This search runs through 13 crystals that contain lanthanum, one calculation at a time, until one has a volume per atom of 15.98 Å³, within 1.00 Å³. All calculations use PET-MAD-S 1.6 in UPET 0.3.1.

The following table shows the mean atomic mass of each candidate, a property available before the search begins.

| candidate | structure | mean atomic mass (u) |
|---|---|---|
| LiLaGa3 | I-4m2 | 71.00 |
| La3In | Fm-3m | 132.89 |
| LiLaSO | P4/nmm | 48.48 |
| LaGaRu | P4/nmm | 103.23 |
| Li2LaYCu4P4 | P-3m1 | 51.65 |
| La2ScAlO6 | I4/m | 44.58 |
| LaFe2Ge2 | I4/mmm | 79.17 |
| Li2La2Si2Ge | Cmc2_1 | 60.07 |
| LiLaW2S8 | I-4 | 64.17 |
| LaYSb2 | P4/mmm | 117.83 |
| LaFe2Si2 | I4/mmm | 61.35 |
| SrLa | Cmmm | 113.27 |
| SrLa | CsCl type | 113.27 |

The choice of candidates is guided by what earlier results show for crystals that contain lanthanum: a higher mean atomic mass usually comes with a larger volume per atom.

1. For SrLa (Cmmm), tried first, the volume per atom is 42.57 Å³.
2. The last result lies above the target, which calls for a lower mean atomic mass. The candidate La2ScAlO6, at 44.58 u, yields 11.97 Å³.
3. Joining the last two results with a straight line points to a mean atomic mass near 53.58 u. The closest remaining candidate is Li2LaYCu4P4, at 51.65 u, which yields 15.56 Å³.

This is close enough to the target of 15.98 Å³, so this crystal is the one the search was looking for, found after three runs.